Calculations with PBEsol in VASP 6.6.1 were run one candidate at a time to find which of 15 crystals of space group I4/mcm that contain silicon had a density of 14.48 g/cm³, within 0.50 g/cm³. The known mean atomic mass of each candidate is given below.

| candidate | mean atomic mass (u) |
|---|---|
| Ta5SiB2 | 119.3 |
| Cr5SiB2 | 38.7 |
| Ba3SiO5 | 57.8 |
| Sr5Si3 | 65.3 |
| W2Si | 131.9 |
| Ca5Si3 | 35.6 |
| Hf2Si | 128.4 |
| Zr2Si | 70.2 |
| Ta2Si | 130.0 |
| PdSi | 67.3 |
| W5Si3 | 125.4 |
| SiS2 | 30.7 |
| Fe5SiB2 | 41.1 |
| Ta5Si3 | 123.6 |
| Mo2Si | 73.3 |

We used a trend seen in earlier results for crystals of space group I4/mcm that contain silicon: a higher mean atomic mass mostly went with a higher density. We started with Mo2Si, which gave 8.54 g/cm³. With the result too low, we chose W5Si3, whose mean atomic mass of 125.4 u was higher. Its calculation gave 14.65 g/cm³. This crystal met the requirement, and no further candidates were checked.